**Finding a crystal with the required change in volume per atom among indium-doped crystals that contain oxygen**

Find which of 16 indium-doped crystals that contain oxygen has a change in volume per atom within 0.30 % of 1.70 %. Each candidate is calculated in turn, using MACE-MPA-0 in MACE.

Earlier calculations give the distance to the site's neighbours of each candidate, listed below.

| candidate | crystal structure | defect | mean distance to neighbours (Å) |
|---|---|---|---|
| MgTi2O5 | Cmcm | In-doped, cell of 48 atoms | 2.1681 |
| PbTiO3 | P4mm | In-doped, cell of 30 atoms | 2.2825 |
| TiSnPb2O6 | P4mm | In-doped, cell of 40 atoms | 2.2368 |
| AlGaCu2O4 | P-3m1 | In-doped, cell of 32 atoms | 2.1352 |
| HfSnO4 | Cmmm | In-doped, +3% biaxial strain in the (001) plane, cell of 24 atoms | 2.1998 |
| ZrHfSi2O8 | I-4 | In-doped, cell of 24 atoms | 2.0469 |
| BeTeO4 | I-4 | In-doped, cell of 30 atoms | 2.0729 |
| ZnCd3O4 | P-43m | In-doped, cell of 32 atoms | 2.1077 |
| TiMn2SnO6 | R3 | In-doped, cell of 40 atoms | 2.2044 |
| HfSiGe2O8 | Pmmm | In-doped, cell of 36 atoms | 2.1325 |
| HfTi2WO8 | Cmm2 | In-doped, cell of 24 atoms | 2.1598 |
| LuAl3O6 | R3 | In-doped, cell of 40 atoms | 2.2007 |
| CaRuPb2O6 | R-3 | In-doped, cell of 30 atoms | 2.2780 |
| ZrSiO4 | I4_1/a | In-doped, cell of 60 atoms | 2.0412 |
| MgCdSn2O6 | R3 | In-doped, cell of 40 atoms | 2.2015 |
| SiGeO4 | I4_1md | In-doped, cell of 36 atoms | 2.0656 |

Among indium-doped crystals that contain oxygen, a larger distance to the site's neighbours has mostly gone with a smaller change in volume per atom in earlier results, and we use this to choose.

1. First, In-doped TiSnPb2O6: -0.17 %.
2. The value is too low. Moving to a smaller distance to the site's neighbours, In-doped HfSnO4 (2.1998 Å) gives 0.87 %.
3. A straight line through the last two results puts the target at a distance to the site's neighbours of about 2.1703 Å. Of those left, In-doped MgTi2O5 is nearest (2.1681 Å) and gives 1.76 %.

We have found the crystal matching 1.70 %, after three runs.